This section shows how the strain along [001] under uniaxial stress needed for a band gap of 2.974 eV in Mg3Al2N4 (C2/c) can be found by calculation. We accept a deviation of 0.010 eV and use PBE+D3(BJ) in VASP. The available settings are limited to -3, -1.5, 0, +1.5 and +3 %, and the answer must be sought among these.

The first run, at 0 %, gives 2.908 eV.
We are below the target, and from one result we cannot yet tell the direction. We therefore calculate at +1.5 % as well, with the result 2.833 eV.
A straight line through the last two results reaches the target at about -1.3 %. The nearest available setting is -1.5 %, which gives 2.970 eV.
This is within the tolerance of the target, so the search ends here after three runs.

The table below lists all the runs described above, in the order in which they were carried out.

```
strain (%),band gap (eV)
0,2.908
1.5,2.833
-1.5,2.970
```